For NaSr2LaTi4O12 (P-42m) I wanted the biaxial strain in the (001) plane at which the density reaches 4.886 g/cm³, within 0.010 g/cm³. I searched for it with PBE calculations in the unnamed plane-wave code. The available settings are -1.6, -0.8, 0, +0.8 and +1.6 %. No runs are possible between or beyond these values.

The search began at 0 %, with a result of 4.990 g/cm³.

The current value is too high. Stretching a crystal usually lowers its density, so I chose +0.8 % as the next setting. It gave 4.939 g/cm³.

Following a straight line through the last two runs leads to about +1.63 %. The nearest available setting, +1.6 %, gave 4.886 g/cm³.

Since this lies within the tolerance, no further runs were needed. The search took three runs in total.